**Biaxial strain in the (001) plane needed for a chosen minimum direct gap in HfSnTe4 (I-4)**

Which biaxial strain in the (001) plane brings the minimum direct gap of HfSnTe4 (I-4) to 0.45 eV? We accept results within 0.01 eV. Each run is done with SIESTA at the PBEsol level. The geometries come from an earlier relaxation with PBE. Only the settings -2.4, -1.2, 0, +1.2 and +2.4 % are available for runs.

The first run, at +1.2 %, gives 0.55 eV. We are above the target. With one point the direction is unclear, so the next run is at 0 %. It yields 0.53 eV.

The last change helped but did not reach the target. We go further, to -2.4 %, and get 0.46 eV. This value is close enough to the target of 0.45 eV. The search took three runs.